Let us find the biaxial strain in the (0001) plane at which Te (P3_121) reaches a volume per atom of 32.555 Å³, to within 0.070 Å³. We try settings one at a time, calculating each with VASP at the PBE+D3(BJ) level. The available settings are limited to 0, +1.2, +2.4 and +3.6 %.

We start at 0 %. The result is 32.060 Å³.

So far the result is too low. Here it helps that stretching a crystal usually gives it more volume. Following that, we move to +2.4 %, which gives 33.018 Å³.

A straight line through the last two runs reaches the target at about +1.2 %. The nearest available setting is +1.2 %, and it gives 32.547 Å³.

This is within the tolerance, so the search ends here.